# Maximum zone-centre phonon frequency without LO shift among crystals that contain lead

The question was which of 11 crystals that contain lead had a maximum zone-centre phonon frequency without LO shift of 197 cm⁻¹, within 10 cm⁻¹. The maximum zone-centre phonon frequency without LO shift was calculated for one candidate at a time with SevenNet-0 in SevenNet.

Values of mean nearest-neighbour distance from earlier calculations were available for all candidates and are given below.

| candidate | structure | mean nearest-neighbour distance (Å) |
|---|---|---|
| Sr2ZrPbO6 | P4mm | 2.2091 |
| CaHf2PbO6 | P4/mmm | 2.2223 |
| Rh6GePb | P-6m2 | 2.7504 |
| Hf2SiPbO8 | P3m1 | 1.8210 |
| SrZr2PbO6 | R3m | 2.1577 |
| NaPb2BiO6 | P4mm | 2.1648 |
| MgZr2PbO6 | R3m | 2.0680 |
| MgZr2PbO6 | Pmm2 | 2.0490 |
| BaTa2Al2Pb3O12 | I4mm | 2.1148 |
| SrSn2PbO6 | I-42m | 2.1951 |
| Sc2SnPbO6 | P4/mmm | 2.2019 |

The choice of candidates followed earlier results for crystals that contain lead, in which a larger mean nearest-neighbour distance mostly came with a lower maximum zone-centre phonon frequency without LO shift.

The calculation for SrSn2PbO6, the starting candidate, gave 714 cm⁻¹.

A candidate with a larger mean nearest-neighbour distance was needed because the result was too high. Rh6GePb, with 2.7504 Å, gave 203 cm⁻¹.

The search ended here, since this was the crystal that had been sought.